Using PBE in CP2K 2026.2, we calculate the volume per atom of AlIn (P4/mmm) at several settings of the strain along [001] under uniaxial stress, looking for the one that gives 22.32 Å³ within 0.01 Å³. Runs are available at 0, +1.5, +3 and +4.5 % and at no other settings.

We start at +1.5 % and get 22.37 Å³. A value that is too high can be corrected with some basic physics: stretching a crystal usually gives it more volume. So we move to 0 %. This gives 22.32 Å³. We are now close enough to the target of 22.32 Å³, and the search is complete after two runs.